Selecting one of the crystals with the zinc-blende structure by its cohesive energy

The task is to find, among 9 crystals with the zinc-blende structure, one with a cohesive energy of 1.705 eV/atom ± 0.070 eV/atom. Candidates are calculated one after another with Hartree-Fock in VASP. Structural relaxation was not part of these runs. It had been done before, with r2SCAN.

The mean atomic mass of each candidate is already known and is listed below.

```
candidate	mean atomic mass (u)
InP	72.9
BAs	42.9
AlN	20.5
GaAs	72.3
ZnTe	96.5
GaN	41.9
CaSe	59.5
GaSb	95.7
GaP	50.3
```

The choice of candidates is guided by a trend seen in earlier results for crystals with the zinc-blende structure: where the mean atomic mass is higher, the cohesive energy is mostly lower.

Candidate 1 is ZnTe, giving 1.358 eV/atom. Since the value is too low, the next crystal should have a lower mean atomic mass. The choice is GaSb, at 95.7 u, and it yields 1.416 eV/atom. Because the last result falls short of the target, GaAs is taken next for its lower mean atomic mass of 72.3 u. Its result is 1.739 eV/atom. That is within the tolerance, so this is the crystal the search was meant to find.